Here we search 9 point defects in crystals that contain selenium for one whose change in volume per atom comes to 2.133 % within 0.100 %. Calculations with rVV10 in the unnamed plane-wave code are run for one candidate at a time. The following table gives, for each candidate, the distance to the site's neighbours found in earlier calculations.

```
candidate,crystal structure,defect,mean distance to neighbours (Å)
Bi2Se3,R-3m,"I-doped, cell of 35 atoms",3.239
AlGa7Se5S3,P3m1,"In-doped, cell of 48 atoms",2.592
In2SeS,P6_3mc,"N-doped, cell of 32 atoms",2.194
AlGa5In2Se8,P3m1,"Si-doped, cell of 64 atoms",2.435
GeSe,Pnma,"Mn-doped, cell of 32 atoms",2.570
WSe2,P6_3/mmc,"Li-doped, cell of 54 atoms",2.623
TiMoSe2S2,P3m1,"Cl-doped, cell of 24 atoms",2.542
CrMo3Se4S4,P3m1,"Ta-doped, cell of 36 atoms",2.476
PdSe2,Pa-3,6.25% Bi,2.763
```

Earlier results for point defects in crystals that contain selenium show that those with a larger distance to the site's neighbours mostly have a larger change in volume per atom. We used this to guide our choice of candidates.

We begin the search with Si-doped AlGa5In2Se8 and obtain a change in volume per atom of -0.121 %. The result is below the target. Following the rule of thumb, we turn to a larger distance to the site's neighbours and try PdSe2 with 6.25% Bi (2.763 Å), which gives 1.653 %. That lies below the target, so we move to I-doped Bi2Se3, which has a larger distance to the site's neighbours of 3.239 Å. The calculation gives 2.194 %. This is the crystal we were looking for, so the search ends here after three runs.